This search fixes the pressure for which La4Ni3O8 (I4/mmm) reaches a mean nearest-neighbour distance of 2.1363 Å, give or take 0.0010 Å. Calculations: r2SCAN, VASP. We can run the calculations only at 0, 2, 4, 6 and 8 GPa.

We start at 0 GPa and get 2.1430 Å.

We know that pressure usually brings the atoms closer together. With the value too high, the next setting is 4 GPa, and it returns 2.1287 Å.

We fit a straight line to the last two runs, which hits the target near 1.9 GPa. The run at 2 GPa, closest to that, gives 2.1356 Å.

That is within the tolerance. The search takes three runs in total.

Below, every run from this note appears in the order of execution.

| pressure (GPa) | mean nearest-neighbour distance (Å) |
|---|---|
| 0 | 2.1430 |
| 4 | 2.1287 |
| 2 | 2.1356 |